Which of the point defects in crystals that contain silicon has the wanted change in volume per atom

Which crystal, of 11 point defects in crystals that contain silicon, reaches a change in volume per atom of 0.577 %, within 0.100 %? Candidates are calculated singly with AM05 in VASP. Each candidate's distance to the site's neighbours is already known from earlier calculations, as listed below.

| candidate | crystal structure | defect | mean distance to neighbours (Å) |
|---|---|---|---|
| Co2SiGe | P2_1 | 12.5% Sb | 2.67 |
| SiGe7 | R3m | Al-doped, cell of 32 atoms | 2.46 |
| Si4Ge7Sn | P3m1 | As-doped, cell of 36 atoms | 2.53 |
| YSi2 | P6/mmm | 25% Ge | 2.39 |
| PdPtRu2Si4 | Pm | 25% Zn | 2.62 |
| Si3Ge5 | Cm | P-doped, cell of 32 atoms | 2.39 |
| SiGe | Cm | Al-doped, cell of 32 atoms | 2.45 |
| Si | diamond | Ga-doped, cell of 32 atoms | 2.38 |
| Si7Ge5 | R3 | Sb-doped, cell of 24 atoms | 2.60 |
| WSi2 | P6_222 | 16.7% Sn | 2.71 |
| Si2GeN4 | R3m | O-doped, cell of 28 atoms | 1.95 |

Earlier results for point defects in crystals that contain silicon suggest that a larger distance to the site's neighbours usually comes with a larger change in volume per atom. The search uses this.

The search starts with As-doped Si4Ge7Sn, which gives 1.086 %.

Above the target. Al-doped SiGe7 has a smaller distance to the site's neighbours, 2.46 Å, and gives 0.728 %.

A straight line through the last two results puts the target at a distance to the site's neighbours of about 2.43 Å. Al-doped SiGe comes nearest among those left, at 2.45 Å, and gives 0.528 %.

This crystal meets the target of 0.577 %, and the search ends after three runs.